Tuning the density of states near the Fermi level of TiS (NiAs type) by strain along [1-100] under uniaxial stress

Which strain along [1-100] under uniaxial stress gives TiS (NiAs type) a density of states near the Fermi level of 0.522 states/eV per atom, within 0.007 states/eV per atom? Runs with r2SCAN+rVV10 in VASP 6.6.1 settle it. Runs are possible only at the following settings: -3.6, -2.4, -1.2 and 0 %.

First run: 0 %, result 0.601 states/eV per atom. Starting at the extreme setting left a value that is too high. Every remaining setting lies on one side. The next run uses −2.4 % and gives 0.519 states/eV per atom. That result is close enough to 0.522 states/eV per atom. The search stops after two runs. By interpolation, 0.522 states/eV per atom itself corresponds to about −2.31 %.